Our goal is a crystal with an electronic permittivity of 11.682, within 0.100, among 9 crystals of two elements. With PBE in VASP, we calculate one candidate at a time until we find one. All calculations start from structures that were relaxed with PBEsol in a previous step.

The following table shows the band gap for each candidate, as obtained in earlier calculations.

```
candidate,structure,band gap (eV)
CdF2,P3_121,2.25
CaI2,Pnnm,3.41
AlN,wurtzite,4.19
BN,wurtzite,5.18
AlSb,zinc blende,1.21
GaN,wurtzite,1.94
Ge3N4,I-43d,1.92
AlN,rock salt,4.57
CsCl,CsCl type,5.35
```

Earlier results for crystals of two elements show that those with a larger band gap mostly have a lower electronic permittivity, and we use this to guide the choice of candidates. The calculation for AlN (rock salt), our first candidate, yields 5.131. The result lies below the target. Following the rule of thumb, we pick a crystal whose band gap is smaller, namely AlSb (1.21 eV), and obtain 11.730. With this result the search is over, because this crystal is the one being sought.